### Searching crystals that contain germanium for a given volume per atom

Which of 12 crystals that contain germanium has a volume per atom of 15.64 Å³, within 0.30 Å³? I calculate the volume per atom with PBE0 in the unnamed plane-wave code, one candidate at a time. I list the known mean atomic mass for each candidate here.

```
candidate,mean atomic mass (u)
Zr3TiNi4Ge4 (P-43m),70.57
Cu2HgGeS4 (I-42m),66.07
ZnGeAs2 (I-42d),71.96
ZrTi3Ni4Ge4 (P-43m),63.34
ZnGeP2 (I-42d),49.99
Zn2GePbP4 (I-4),66.81
TiNiGe (half-Heusler),59.73
CaGeO3 (R-3),32.14
ZnGeSb2 (I-42d),95.38
CdGeP2 (I-42d),61.75
ZrNiGe (half-Heusler),74.18
ZrTiNi2Ge2 (P-4m2),66.96
```

To pick candidates, I rely on what earlier results show for crystals that contain germanium: those with a higher mean atomic mass mostly have a larger volume per atom.

I begin the search with ZrNiGe and obtain 16.61 Å³.

I need a lower value, so I go to a crystal with a lower mean atomic mass. For Zr3TiNi4Ge4, with 70.57 u, I get 16.14 Å³.

Since the value is too high, I move to ZrTiNi2Ge2, whose mean atomic mass is lower at 66.96 u. The result is 15.66 Å³.

So this crystal is the one I wanted, and I stop here.